At which biaxial strain in the (001) plane does the density of Ba2TiTaO6 (P4/mmm) reach 7.33 g/cm³, within 0.01 g/cm³? Calculations with PBE in VASP 6.6.1 answer this. Runs could be performed at -2.25, -1.5, -0.75 and 0 % and at no other settings.

The first run, at -1.5 %, gives 7.48 g/cm³.

Here the value was too high, and stretching a crystal usually lowers its density. The next setting chosen on that basis was 0 %, giving 7.33 g/cm³. The result falls within the tolerance, which concluded the search.